At what pressure does the lattice parameter c of AlB3PN3 (P3m1) come to 11.4859 Å, within 0.0030 Å? This is answered by calculations with PBE+D3(BJ), carried out in GPAW. Calculations exist at 0, 0.5, 1 and 1.5 GPa. Settings in between were not run.

Starting at 0 GPa, the calculation gives 11.5456 Å.
We know that pressure usually shortens the lattice parameters. With the value so far too high, the next run is placed at 0.5 GPa. It gives 11.5244 Å.
The last two runs define a straight line that meets the target at about 1.41 GPa. The nearest setting available is 1.5 GPa, where the calculation gives 11.4853 Å.
The result is within the tolerance, so the search stops here.